Tuning the lattice parameter c of Si2C3 (R3m) by pressure

For Si2C3 (R3m), the aim is a lattice parameter c of 42.40 Å within 0.03 Å, reached by varying the pressure. The runs use rev-vdW-DF2 in VASP 6.6.1. Runs can be carried out at 0, 2, 4 and 6 GPa, and at no other setting.

A first calculation at 0 GPa yields 42.84 Å. It is known that pressure usually shortens the lattice parameters. As the result so far is too high, the search moves to 2 GPa, where the value is 42.65 Å. A linear estimate from the last two results places the target near 4.6 GPa. The closest setting available, 4 GPa, yields 42.47 Å. Continuing in the same direction, the next run at 6 GPa gives 42.30 Å. Between the neighbouring settings 4 GPa and 6 GPa the result passes the target of 42.40 Å, yet neither value is within the tolerance. The best available approximation is 4 GPa, which gives 42.47 Å. Linear interpolation places the target at roughly 4.8 GPa.